Our target is a mean nearest-neighbour distance of 2.6918 Å for GaSb (zinc blende), with a tolerance of 0.0001 Å. The quantity to vary is the strain along [110] under uniaxial stress. Calculations are done with PBE in VASP. The allowed settings are -1.5, -0.75, 0, +0.75 and +1.5 %, and no others.

A first calculation at 0 % yields 2.6911 Å. Physics helps here: stretching a crystal usually moves its atoms apart. The current value is too low. So we move to +0.75 %. Its result is 2.6917 Å. This lies within the tolerance, so we are done.